## Point defects in crystals that contain cadmium screened by maximum gap near the Fermi level

Which of 10 point defects in crystals that contain cadmium had a maximum gap near the Fermi level of 0.50 eV, to within 0.06 eV, was determined by calculating one candidate at a time with r2SCAN in VASP 6.6.1. The following table gives the distance to the site's neighbours of the candidates, as found in earlier calculations.

```
candidate   crystal structure                      defect  mean distance to neighbours (Å)
Cd5Te3Se2                 R3m  In-doped, cell of 30 atoms                            2.881
Cd4Se3S                 P-43m  Al-doped, cell of 32 atoms                            2.395
Mg2ZnCdS4                 R3m   P-doped, cell of 32 atoms                            2.465
Cr2CdO4                spinel  Al-doped, cell of 28 atoms                            1.837
CdAs2                  I4_122  Bi-doped, cell of 24 atoms                            2.835
CsCd4As3               P4/mmm  Sr-doped, cell of 32 atoms                            4.101
Cd4Te3Se                 Pmm2  Cl-doped, cell of 32 atoms                            2.857
ZnCdHg2Te4               Pmm2  In-doped, cell of 32 atoms                            2.856
BeCdHgSe3                P3m1  Ga-doped, cell of 24 atoms                            2.467
Zn2BeCd3S6               P3m1  Al-doped, cell of 36 atoms                            2.273
```

In earlier results for point defects in crystals that contain cadmium, those with a larger distance to the site's neighbours had mostly shown a smaller maximum gap near the Fermi level. The candidates were selected on this basis.

Calculation began with Al-doped Cd4Se3S, whose maximum gap near the Fermi level came out at 1.14 eV. Since the value was above the target, the search moved to a larger distance to the site's neighbours with In-doped Cd5Te3Se2, at 2.881 Å, which gave 0.54 eV. This crystal met the tolerance, and the search stopped after two runs.